I searched 12 crystals of space group Pmmm for a mean nearest-neighbour distance of 2.734 Å, allowing 0.030 Å either way, calculating one candidate at a time with r2SCAN in the unnamed plane-wave code. The mean atomic mass of each candidate was already known. I list it below.

| candidate | mean atomic mass (u) |
|---|---|
| Ti3NbSi4 | 43.61 |
| ZrTa3Si4 | 93.30 |
| MnZnNiRh | 70.48 |
| ZnAgPt2 | 140.85 |
| Ti3MoSi4 | 43.99 |
| SiGe3O8 | 31.16 |
| Hf3VN4 | 80.31 |
| Ca3GeSe4 | 63.59 |
| Zr3NbO8 | 41.21 |
| CuAgPdSn | 99.14 |
| ZrHf2SiO8 | 50.36 |
| Mn2AuPd | 103.32 |

Earlier results show that, among crystals of space group Pmmm, a higher mean atomic mass mostly goes with a larger mean nearest-neighbour distance. This guided which candidate I tried next.

The search began with ZrHf2SiO8, which gave a mean nearest-neighbour distance of 1.968 Å. That is too low, so I moved to a crystal with a higher mean atomic mass: Mn2AuPd, at 103.32 u. It gave 2.754 Å. That is the crystal I was looking for: Mn2AuPd, with 2.754 Å, found in two runs.